The aim here is to find the pressure at which the mean nearest-neighbour distance of CoNi2Si6 (Immm) reaches 2.293 Å, within 0.002 Å. The calculations use PBEsol in VASP 6.6.1. Calculations were possible only at 0, 2.5, 5 and 10 GPa.

Starting with 5 GPa, we get 2.282 Å. The value so far is too low. Since pressure usually brings the atoms closer together, the next setting should lie on the side that corrects this, so we try 0 GPa, which gives 2.302 Å. The straight line through the last two points meets the target at roughly 2.2 GPa. At 2.5 GPa, the closest available setting, the result is 2.292 Å. With this result inside the tolerance, we can stop the search.